Crystals that contain silicon screened for a given volume per atom

The volume per atom was to come to 26.039 Å³, within 0.600 Å³, for one of 11 crystals that contain silicon. The candidates were calculated singly with SCAN in VASP 6.6.1.

The candidates, with their mean atomic mass as already known:

```
candidate,structure,mean atomic mass (u)
WSiC2,P-4m2,58.99
SiO2,Pa-3,20.03
SiGe,Pmc2_1,50.36
Si2Pb,P3m1,87.79
Si2GeSn,P-4m2,61.88
HfSiO4,Cmmm,45.10
Si3GeSn2,P3m1,65.72
SiSn2C5,R3m,40.70
Si2Sn,I4_1/amd,58.29
Si5C,P3m1,25.41
SiGe7,P-43m,67.06
```

For crystals that contain silicon, a higher mean atomic mass had mostly gone with a larger volume per atom in earlier results, and this was used to decide which candidate to try. The calculation for WSiC2, taken first, gave 11.702 Å³. The result was too low. Next came SiGe7, with a higher mean atomic mass of 67.06 u, which gave 22.492 Å³. This was too low, so a crystal with a higher mean atomic mass came next: Si2Pb, whose mean atomic mass was 87.79 u. It gave 25.739 Å³. This one fell within the tolerance and was taken as the result of the search for 26.039 Å³.